Matching a target elastic constant C44 within crystals of two elements

We screen 14 crystals of two elements for an elastic constant C44 of 136.3 GPa, allowing 6.0 GPa, with sequential MACE-MPA-0 calculations in MACE. For each candidate, the volume per atom is known from earlier calculations, as the following table shows.

```
candidate     structure  volume per atom (Å³)
ZnO         zinc blende                 12.43
InAs           wurtzite                 29.74
AlIn          CsCl type                 21.89
LaB6              Pm-3m                 10.40
SrSi2         CdI2 type                 23.32
Ni3Ru4           I4/mmm                 12.83
MnFe2            I4/mmm                 10.95
GeO2             rutile                  9.73
IrRu7             P-6m2                 13.93
VAl              P4/mmm                 14.34
BeSe        zinc blende                 17.77
Y3Ag2            P4/mbm                 26.55
Cd2Pt      antifluorite                 22.30
Ni3Cu4           I4/mmm                 11.52
```

The choice of candidates follows a trend seen in earlier results for crystals of two elements. In these, a larger volume per atom usually comes with a lower elastic constant C44.

The first candidate is VAl, whose elastic constant C44 comes out at 112.5 GPa. This is too low, so we turn to a crystal with a smaller volume per atom: Ni3Cu4, with a volume per atom of 11.52 Å³, gives 97.8 GPa. Against expectation, the result for Ni3Cu4 is further from the target, so the volume per atom gives only partial guidance. We keep searching. To bring the value up, we move to GeO2, which has a smaller volume per atom (9.73 Å³). Its result is 138.6 GPa. With this result inside the tolerance, the search identifies this crystal and concludes after three runs.